The search looks for the biaxial strain in the (0001) plane that brings the in-plane stress of Se (P3_121) to 0.423 GPa within 0.100 GPa, using revPBE+D3(BJ) calculations in CP2K. Calculations can be run at -2.4, -1.2, +1.2 and +2.4 % and at no other settings.

Run 1 at +2.4 %: 0.866 GPa. It is known that more stretching needs more tensile stress. As the value so far is too high, −1.2 % is chosen next and yields −0.539 GPa. The linear estimate from the last two runs is about +1.3 %. The next run uses the nearest available setting, +1.2 %, and gives 0.484 GPa. That is close enough to 0.423 GPa, and no further runs are made.

All runs from the steps above are collected here in the order of execution.

| strain (%) | in-plane stress (GPa) |
|---|---|
| 2.4 | 0.866 |
| −1.2 | −0.539 |
| 1.2 | 0.484 |